At what biaxial strain in the (001) plane does Sr2TiNbO6 (I4/m) get a volume per atom of 13.414 Å³, within 0.050 Å³? Calculations with MACE-MPA-0 in MACE answer that. The available runs are at -3, -1.5, 0, +1.5 and +3 %, and computing at any other setting was not possible.

Starting at 0 %, the result is 12.910 Å³. So far the result is too low, and stretching a crystal usually gives it more volume. That points to +1.5 %, and running it gave 13.166 Å³. A straight line through the last two runs reaches the target at about +3.0 %. The nearest available setting is +3 %, which gives 13.443 Å³. With that, the target is met within tolerance and no further runs are needed.